Finding the right biaxial strain in the (11-20) plane for a chosen density in Ir3RuO8 (R-3)

The goal is a density of 10.86 g/cm³ for Ir3RuO8 (R-3), give or take 0.02 g/cm³. The question is what biaxial strain in the (11-20) plane gets there. We use MACE-MPA-0 calculations in MACE 0.3.16 to find out. Runs were possible at a fixed set of settings only. These were 0, +1, +2 and +3 %.

A first calculation at +2 % gives 10.74 g/cm³. It is known that stretching a crystal usually lowers its density. With the value too low, the search turns to 0 %. The result there is 10.99 g/cm³. Draw a straight line through the last two points. It reaches the target near +1.0 %. At +1 %, the nearest option, the result is 10.87 g/cm³. The target is reached, and the search ends after three runs.

All of these runs are collected in the table below. They appear in the order they were made.

```
strain (%),density (g/cm³)
2,10.74
0,10.99
1,10.87
```